## Finding the pressure at which B2PN (P-6m2) reaches a target volume per atom

Target: a volume per atom of 12.92 Å³ (tolerance 0.09 Å³) for B2PN (P-6m2), to be reached by adjusting the pressure. Method PBE+D3(BJ), code GPAW. No settings other than 0, 1, 2 and 3 GPa can be run.

Run 1, at 0 GPa: 13.09 Å³. The result so far is too high, and pressure lowers the volume per atom. This points to 2 GPa. Result: 12.26 Å³. With the target between the values at 0 GPa and 2 GPa, the next setting is 1 GPa, which lies between the two. The result is 12.62 Å³. 0 GPa and 1 GPa are adjacent and their results straddle 12.92 Å³. Neither is close enough. 0 GPa gives the smaller deviation, with 13.09 Å³. On a straight line, 12.92 Å³ would be reached at about 0.4 GPa.